Searching films that contain silver for a target work function

Among 13 films that contain silver, which one has a work function of 4.43 eV, within 0.07 eV? We calculate the work function one candidate at a time with r2SCAN in VASP.

Earlier calculations provide the mean nearest-neighbour distance for all of the candidates, collected in this table:

| candidate | crystal structure | film | mean nearest-neighbour distance (Å) |
|---|---|---|---|
| MgAl2AgAu2(10-10) | P-3m1 | 11.6 Å | 2.6390 |
| AgPtBi2(10-10) | P-3m1 | 11.5 Å | 2.8035 |
| AlAg3(100) | Pmmn | 9.2 Å | 2.8189 |
| ScAgGe(10-10) | P-62m | 7.9 Å | 2.6804 |
| Ag5Au4(110) | I4/mmm | 18.3 Å | 2.8833 |
| YAg(110) | CsCl type | 12.7 Å | 3.0583 |
| Ag2Pd3Sn(010) | C2/m | 4.2 Å | 2.7409 |
| BaAgF6(11-20) | R-3m | 3.8 Å | 2.0754 |
| CuAg(11-20) | R-3m | 9.6 Å | 2.6047 |
| Ag2PdO2(010) | Immm | 4.6 Å | 2.1435 |
| InAgO2(10-10) | R-3m | 4.7 Å | 2.0495 |
| InAgSn(11-20) | P3m1 | 8.7 Å | 2.8339 |
| Ag3Pt(311) | – | 10 Å, Pt at the surface | 2.7414 |

Among earlier results for films that contain silver, those with a larger mean nearest-neighbour distance mostly have a smaller work function, so that is what guides the choice here.

Our first pick is Ag3Pt(311). It comes out at 5.43 eV.

We're above the target, so we pick YAg(110), whose mean nearest-neighbour distance of 3.0583 Å is larger. That gives 3.35 eV.

Following a straight line through the last two results lands at a mean nearest-neighbour distance near 2.8938 Å. Ag5Au4(110), at 2.8833 Å, is the nearest remaining match, and it gives 4.67 eV.

If you put the results up on the board next to the rule that guided the search, they say the mean nearest-neighbour distance of the crystal we are looking for ought to lie between 2.8833 Å and 3.0583 Å. When we check the candidates we have not tried yet, though, none of them lands in that range. The nearest result was 4.67 eV, which came from Ag5Au4(110).